# Choosing the pressure that gives AlP (zinc blende) a target lattice parameter a

At which pressure does AlP (zinc blende) reach a lattice parameter a of 5.4092 Å, within 0.0070 Å? This is answered with PBEsol calculations in SIESTA. Only the settings 0, 2, 4, 6 and 8 GPa are available for calculation.

The search starts at 0 GPa, which gives 5.4892 Å. The search has so far given a value that is too high. We used the fact that pressure usually shortens the lattice parameters to choose the next setting. That setting is 2 GPa. The result is 5.4481 Å. The last two runs, joined by a straight line, point to about 3.9 GPa. The closest available setting, 4 GPa, gives 5.4106 Å. This result matches the target of 5.4092 Å within the tolerance. The search ends here, after three runs.